This search uses PET-MAD-S 1.6 in UPET to find the pressure at which Ba2TiSnO6 (P4/mmm) reaches a lattice parameter a of 4.041 Å within 0.006 Å. Only a fixed set of settings is available for the runs, namely 0, 4, 8 and 16 GPa.

To start, we try 0 GPa, which gives 4.076 Å. The result so far is too high. Since pressure usually shortens the lattice parameters, the next setting should lie on the side that corrects this, so we ran 4 GPa, which gave 4.044 Å. This meets the target within the tolerance, and the search stops here. All together, two runs were made.